# Finding the pressure that gives Si3GeO8 (Pmmm) the wanted volume per atom

For Si3GeO8 (Pmmm), the volume per atom should come to 8.11 Å³, within 0.02 Å³, and the task is to find the pressure that does this. Calculations are made with LDA in SIESTA 5.4.2. The calculations can be set up at 0, 5, 10 and 15 GPa, and at no other settings.

At 15 GPa the result is 7.74 Å³. The value so far is too low. Since pressure lowers the volume per atom, the next run moves to 5 GPa, which gives 7.97 Å³.

A straight line through the last two runs reaches the target at about -1.1 GPa. The nearest available setting is 0 GPa, which gives 8.11 Å³. The result is within the tolerance, so no further runs are needed. The search took three runs in total.

The table below lists all runs described above, in the order in which they were made.

```
pressure (GPa)  volume per atom (Å³)
15                              7.74
5                               7.97
0                               8.11
```